For GaP (zinc blende), the share of P replaced by N is to be found at which the lattice parameter a equals 4.939 Å to within 0.050 Å. The question is answered by calculations with PET-OMAD-S, using UPET. No settings other than 0, 25, 50, 75 and 100 % were considered in the calculations.

A first run is made at 0 %. It gives 5.438 Å. A value that was too high was obtained in the first run, which used one of the two extreme settings. The remaining candidates all lay on one side, and 50 % was taken next. The result was 4.971 Å. The deviation from the target is within the tolerance. The search was therefore closed.